How the biaxial strain in the (010) plane sets the density of HfSi2GeO8 (Pm)

For HfSi2GeO8 (Pm), we look for the biaxial strain in the (010) plane that brings the density to 6.371 g/cm³, allowing a tolerance of 0.030 g/cm³. Each run is a PBEsol calculation in VASP. The settings open to us are limited to -1.5, 0, +1.5 and +3 %, so only these can be considered.

At 0 %, the first calculation yields 6.449 g/cm³.

The result is too high. Physics helps with the next choice here: stretching a crystal usually lowers its density. Following this, we move to +3 %, which gives 6.183 g/cm³.

Fitting a straight line to the last two points, we expect the target at roughly +0.9 %. The closest available choice, +1.5 %, yields 6.316 g/cm³.

No available setting meets the target of 6.371 g/cm³. It lies between the results for the neighbouring settings 0 % and +1.5 %, yet both miss it by more than the tolerance. The best we can offer is +1.5 %, which gives 6.316 g/cm³, and a linear interpolation puts the target at roughly +0.9 %.